Calculations with r2SCAN in GPAW, done for one candidate at a time, are used to find which of 8 crystals of space group P-1 has a formation energy of -2.02 eV/atom, within 0.07 eV/atom. Earlier calculations give the following values of volume per atom for the candidates.

| candidate | volume per atom (Å³) |
|---|---|
| RbIn2AgBr8 | 31.571 |
| HfSiGePbO8 | 10.844 |
| Zn2PHO5 | 10.816 |
| ZrTiSi4 | 15.604 |
| AlCu | 13.779 |
| NaAs3H2O9 | 11.694 |
| Zn2PHSe5 | 25.353 |
| SiGe2SnO8 | 9.576 |

In earlier results for crystals of space group P-1, those with a larger volume per atom were mostly the ones with a higher formation energy. This is used to pick the next candidate.

The first candidate is RbIn2AgBr8, with a formation energy of -1.18 eV/atom. For ZrTiSi4, chosen for its smaller volume per atom of 15.604 Å³ after a result that was too high, the calculation gives -0.57 eV/atom. For ZrTiSi4, the value moved the wrong way despite the volume per atom, which shows that the volume per atom does not decide everything. The search continues from here. The next candidate, SiGe2SnO8, has a smaller volume per atom (9.576 Å³), as the last result was too high. It gives -2.02 eV/atom. The target of -2.02 eV/atom is met within the tolerance by this crystal, and no further candidates are needed.